Our target is a band gap of 2.71 eV, with a tolerance of 0.06 eV. The candidates are 13 crystals of space group R-3m that contain nitrogen. We compute their band gaps one by one with PBE in FLEUR. The geometries used here come from an earlier relaxation with PBEsol.

The mean atomic mass of each candidate is already known. It is listed below.

```
candidate,mean atomic mass (u)
Si3Ge3N8,30
Nb5C2N3,53
Nb6MoN7,54
Y2Al5InN8,34
ScGaIn2N4,50
GaInN2,53
NbMoN2,54
InBN2,38
ZrHf2TaN4,86
YAlIn2N4,50
Y2AlIn2N5,50
Y2AlGa2N5,41
MoSiN2,38
```

Earlier results give us a guide for crystals of space group R-3m that contain nitrogen. In them, the mean atomic mass and the band gap mostly move in opposite directions. So a higher mean atomic mass points to a smaller band gap. First we take Y2Al5InN8. Its band gap is 0.85 eV. We are below the target. We therefore move to a lower mean atomic mass. The candidate Si3Ge3N8 has 30 u and gives 2.68 eV. This is within the tolerance. So this crystal is the one we were looking for.